# Share of B replaced by Al needed to reach a target band gap in BN (single layer)

Using revPBE+D3(BJ) in VASP 6.6.1, we determine at which share of B replaced by Al the band gap of BN (single layer) comes to 3.304 eV, within 0.080 eV. For this question, results exist at 0, 33.3, 66.7 and 100 % only.

The first run, at 100 %, gives 2.953 eV. Run one used an extreme setting and fell short of the target. With only one direction left to try, 33.3 % came next and gave 3.807 eV. From the last two runs, a linear estimate places the target at roughly 73 %. The next run is at 66.7 %, the closest available setting, and yields 3.260 eV. This is close enough to 3.304 eV to stop, after three runs in total.